The aim of this part of the work was to locate the biaxial strain in the (001) plane for which the minimum direct gap of Al2CdTe4 (I-4) equals 1.768 eV within a tolerance of 0.007 eV. The calculations were carried out with LDA in VASP. Since runs are possible only at -3, -1.5, 0, +1.5 and +3 %, the answer is restricted to these values.

The search started from 0 %, which gives a value of 1.700 eV. As this falls short of the target and the direction of the dependence was not yet known, we made a second run at +3 % and obtained 1.541 eV. A straight line through the last two results reaches the target at about -1.3 %. The nearest available setting is -1.5 %, which gives 1.753 eV.

Because the value moved towards the target but fell short, we went on to -3 %, where the calculation yields 1.771 eV. This value lies within the tolerance, so the search was complete after four runs. An interpolation between the calculated points places the exact value of 1.768 eV at approximately -2.75 %.